### Target minimum direct gap: a search through crystals that contain sulfur

The question was which of 9 crystals that contain sulfur came to a minimum direct gap of 0.884 eV, within 0.030 eV. Candidates were calculated one after the other with rev-vdW-DF2 in VASP 6.6.1. Geometry: relaxed with rVV10 prior to the calculations recorded here.

Listed below is the mean atomic mass of each candidate, known in advance.

| candidate | structure | mean atomic mass (u) |
|---|---|---|
| Mo2TeS3 | P3m1 | 69.28 |
| SnS | Pnma | 75.38 |
| GeSnS2 | Pmc2_1 | 63.86 |
| H12C22SN2O2 | P-1 | 9.45 |
| GeSb2Te2S2 | R3m | 90.78 |
| ScGe2SbS5 | P3m1 | 52.48 |
| W2MoS6 | Cm | 72.89 |
| SnBiSbS4 | R3m | 82.53 |
| CdSnSeS | R3m | 85.54 |

Guide for the choice: in earlier results for crystals that contain sulfur, those with a higher mean atomic mass mostly had a smaller minimum direct gap.

A first calculation on H12C22SN2O2 gave a minimum direct gap of 0.953 eV. Above target, so the search went to ScGe2SbS5, whose mean atomic mass of 52.48 u is higher. Result: 0.878 eV. That matched the target of 0.884 eV within the tolerance, and the search among crystals stopped here.